# Finding a target volume per atom in crystals of space group Cmmm

The task is to find, among 14 crystals of space group Cmmm, a crystal with a volume per atom of 14.797 Å³, give or take 0.500 Å³. We compute the candidates one by one with r2SCAN in the unnamed plane-wave code. We already have the mean atomic mass for each crystal, listed below.

```
candidate,mean atomic mass (u)
In3Ni2Cu,88
Mo2SiGe,73
ZrHf2N,116
Ba2Cu3O5,55
Hf2VWO8,60
Hf2TiC3,73
TaW7,183
ZrHfN,95
Sc4AlInN6,34
Ta2S5,75
ZrTiO4,34
Nb5B6,48
MgIn2,85
LaCdNiSi,85
```

Earlier results show a trend for crystals of space group Cmmm. A higher mean atomic mass usually comes with a larger volume per atom. We choose candidates with this in mind.

We start with ZrHfN, which gives 15.752 Å³.

The value is above the target. We move to a lower mean atomic mass and try In3Ni2Cu (88 u), which gives 17.387 Å³.

The result for In3Ni2Cu moved away from the target, against the rule of thumb. So the mean atomic mass is not all that counts. We continue. Since the result is too high, the next candidate has a lower mean atomic mass: Mo2SiGe, at 73 u, giving 14.849 Å³.

That is the crystal we were after. The search ends.